Finding a target phonon-limited resistivity at 300 K among crystals that contain iridium

The runs below search 15 crystals that contain iridium for one whose phonon-limited resistivity at 300 K is 9.26 μΩ cm, allowing 0.70 μΩ cm either way. Each run covers one candidate and uses r2SCAN in the unnamed code.

Previous calculations provide the Fermi velocity of each candidate. They are summarised in the table below.

```
candidate   structure  mean Fermi velocity (×10⁵ m/s)
IrRu           P4/mmm                             7.1
ZrTiIrMo        F-43m                             3.8
IrRuWMo          Pmmm                             6.3
Al2RhIr        P4/mmm                             4.8
TiIr3          I4/mmm                             4.0
IrRu           P4/nmm                             6.7
CuIr          WC type                             3.1
RhIrWMo          Pmmm                             7.4
AlCuIr           P3m1                             6.0
Al2RhIr       Heusler                             4.6
HfIr3      Cu3Au type                             5.2
TiAlIrW         F-43m                             3.2
TiTaIrMo        F-43m                             4.8
IrRu          WC type                             5.7
IrRu2       CdI2 type                             6.2
```

Within crystals that contain iridium, previous results show an opposite trend between the two properties: as the Fermi velocity increases, the phonon-limited resistivity at 300 K mostly decreases. The next candidate is chosen with this in mind. The first candidate is IrRu (P4/nmm), and its phonon-limited resistivity at 300 K comes out as 8.05 μΩ cm. To bring the result up, the search picks a crystal with a lower Fermi velocity: IrRu2 (6.2 ×10⁵ m/s). It gives 8.87 μΩ cm. This crystal meets the target of 9.26 μΩ cm, which ends the search.